### A survey of crystals that contain tellurium for a target density

Among 11 crystals that contain tellurium, we seek one whose density is 5.90 g/cm³ within 0.07 g/cm³, calculating candidates one by one with PET-OMAD-S+D3(BJ) in UPET 0.3.1. The table below gives the mean atomic mass of each candidate, which is known in advance.

| candidate | mean atomic mass (u) |
|---|---|
| BiSbTe2S (R3m) | 124 |
| Zn5Te2Se2S (Imm2) | 77 |
| Y8Te3SO8 (P4/mmm) | 63 |
| WMoTeS3 (P3m1) | 84 |
| BiSbTe2Se (C2/m) | 133 |
| ZnCdTe2 (P3m1) | 108 |
| Hg5Te2Se2S (R3m) | 145 |
| In2CuAuTe2Se2 (C2) | 113 |
| CdTe (wurtzite) | 120 |
| Zn5HgTe3Se3 (P3m1) | 96 |
| TeSeO6 (R-3) | 38 |

Which candidate to try is decided with reference to crystals that contain tellurium, for which earlier work shows that a higher mean atomic mass is mostly accompanied by a higher density.

Starting with Hg5Te2Se2S, one obtains a density of 8.21 g/cm³. The next candidate, Y8Te3SO8, has a lower mean atomic mass, namely 63 u, since the last result was too high. Its value is 6.02 g/cm³. This is too high, so a crystal with a lower mean atomic mass is taken next: TeSeO6, whose mean atomic mass is 38 u. It gives 5.92 g/cm³. As the value lies within the tolerance of the target, this crystal is the one sought, found after three runs.